## Share of Se replaced by S as a control on the lattice parameter a of ZnCd2TeSe2 (Cm)

For ZnCd2TeSe2 (Cm), the goal is a lattice parameter a of 4.32 Å within 0.01 Å, and the share of Se replaced by S that gives it is sought through PET-MAD-S 1.6 calculations in UPET 0.3.1. The available settings were limited to 0, 37.5, 62.5, 87.5 and 100 %.

At 100 %, the first run yields 4.21 Å.

A value below the target came from the very first run, which used an extreme setting. Only the settings on the opposite side are left, and 62.5 % is tried next, giving 4.25 Å.

That step was in the right direction yet too small. Going further, to 0 %, gives 4.32 Å.

That result lies close enough to 4.32 Å, so no further run is needed.